The question for SrO (CsCl type) is at which pressure its volume per atom reaches 12.93 Å³, within 0.08 Å³. We answer it with rigid-ion Morse calculations in LAMMPS 22 Jul 2025. The available settings are 0, 5, 10, 15 and 20 GPa, and any answer must come from this list.

A first run at 0 GPa yields 14.88 Å³. Our current value was too high. Physics helps here: pressure lowers the volume per atom. That fixes the side of the next setting, 10 GPa, and the run there gave 13.62 Å³. Drawing a straight line through the last two results puts the target at roughly 15.5 GPa. The next run was therefore at 15 GPa, the nearest available setting, and gives 13.17 Å³. A straight line through the last two runs reaches the target at about 17.7 GPa. The nearest setting available is 20 GPa, and it gives 12.79 Å³. No available setting meets the tolerance. The neighbours 15 GPa and 20 GPa bracket the target of 12.93 Å³, yet both miss it. Of the two, 20 GPa comes closest with 12.79 Å³, and interpolating linearly between them puts the target near 18.2 GPa.